**Searching crystals that contain germanium for a chosen minimum direct gap**

Which of 12 crystals that contain germanium has a minimum direct gap of 1.39 eV, within 0.10 eV? We calculate the minimum direct gap with PBE in the unnamed plane-wave code, one candidate at a time. Previous calculations supply the volume per atom for all candidates, which the table shows.

| candidate | structure | volume per atom (Å³) |
|---|---|---|
| HfGe2SnO8 | Cm | 12.54 |
| Mg3CdGe4O8 | Pm | 15.12 |
| Si3GeO8 | P2/m | 8.45 |
| Zr2HfGeS8 | Pmm2 | 26.60 |
| ZnCdGeO4 | Pmma | 12.17 |
| ZnGeN2 | Pna2_1 | 11.73 |
| GePb3TeSe3 | Cm | 30.94 |
| Si7Ge | P-43m | 20.81 |
| SrCaGe | Pnma | 31.01 |
| PbGeO3 | R32 | 13.46 |
| Zr2HfGeO8 | Pmm2 | 11.30 |
| SiGeN2O | Cm | 13.22 |

The choice follows a trend seen in earlier results for crystals that contain germanium. Those with a larger volume per atom mostly have a smaller minimum direct gap. We begin the search with SrCaGe and obtain 0.47 eV. Since the value lies below the target, we move to a smaller volume per atom and take Zr2HfGeS8, at 26.60 Å³. It yields 0.20 eV. The value for Zr2HfGeS8 departs from the target, against expectation. We keep in mind that the volume per atom is only a guide, and go on. Since the value lies below the target, we move to a smaller volume per atom and take Si7Ge, at 20.81 Å³. It yields 0.42 eV. Too low. A smaller volume per atom should help, so we try Mg3CdGe4O8 (15.12 Å³) and get 1.40 eV. This is the crystal we are looking for, so the search stops here.